We look for the thickness of a film with (110) faces at which AlCo (CsCl type) has a density of states near the Fermi level of 0.80 states/eV per atom. A difference of 0.02 states/eV per atom is allowed. The runs use LDA in Quantum ESPRESSO. We can only run the calculation at 5.9, 7.9, 9.9 and 11.9 Å. No other settings are available.

Our first calculation is at 7.9 Å. It yields 0.68 states/eV per atom. This lies below the target. A second run at 11.9 Å shows the direction. It gives 0.48 states/eV per atom.

The result moved further from the target. A run on the other side, at 5.9 Å, gives 0.81 states/eV per atom. That is within the tolerance, so the search stops here.